**Finding the strain along [110] under uniaxial stress at which V2Se8I (I422) reaches a target density**

We search for the strain along [110] under uniaxial stress at which the density of V2Se8I (I422) equals 4.869 g/cm³ within 0.004 g/cm³, using PET-MAD-S 1.6 in UPET. Runs can only be done at -1.5, -0.75, 0, +0.75 and +1.5 %. Nothing in between is available.

A first run at 0 % gives a value of 4.823 g/cm³. We know that stretching a crystal usually lowers its density. With the value so far too low, the next setting to try is -0.75 %. It gives 4.845 g/cm³.

Joining the last two results by a straight line gives about -1.57 % for the target. At -1.5 %, the nearest setting, the result is 4.867 g/cm³. With 4.867 g/cm³ at -1.5 %, the target is reached.